### Finding a target density among crystals that contain zinc

Which of 14 crystals that contain zinc has a density of 6.6 g/cm³, within 0.3 g/cm³? The density is calculated with PBEsol in VASP 6.6.1, one candidate at a time.

The table below lists each candidate with its mean atomic mass, which is known in advance.

```
candidate           mean atomic mass (u)
ZnBePb2As4 (I-42m)                  98.6
ZnBeTeSe (P3m1)                     70.2
MgZnSe2 (R3m)                       61.9
ZnPb3 (P6_3/mmc)                   171.7
Mg3Zn5Cd2Te10 (Pm)                  95.0
ZnS3 (P-4m2)                        40.4
MgZn2CdS4 (I-42m)                   49.5
ZnPdRuPb (P4mm)                    120.0
Rb2ZnCdH4I6O2 (P1)                  71.6
ZrHf3Zn4O12 (R3)                    54.0
Mg3Zn3In4N8 (C2)                    46.7
MgZnO2 (I4_1/amd)                   30.4
Zn4AuPd2Pt (Pmmm)                  108.3
MgZnCd2O4 (P-4m2)                   47.3
```

Within crystals that contain zinc, the density has mostly been higher where the mean atomic mass is higher, according to earlier results. This rule, limited to crystals that contain zinc, steers the choice of candidates. The search starts with Rb2ZnCdH4I6O2, which gives 4.1 g/cm³. The result falls short, and the next choice is Zn4AuPd2Pt, whose mean atomic mass of 108.3 u is higher. It yields 12.7 g/cm³. That is too high, so the next candidate has a lower mean atomic mass: Mg3Zn5Cd2Te10, with 95.0 u. It gives 5.1 g/cm³. A linear estimate through the last two results gives a mean atomic mass of about 97.6 u. Next is ZnBePb2As4, with 98.6 u, the closest among the remaining candidates. The result is 6.6 g/cm³. This crystal is the one that was looked for, so the search ends here.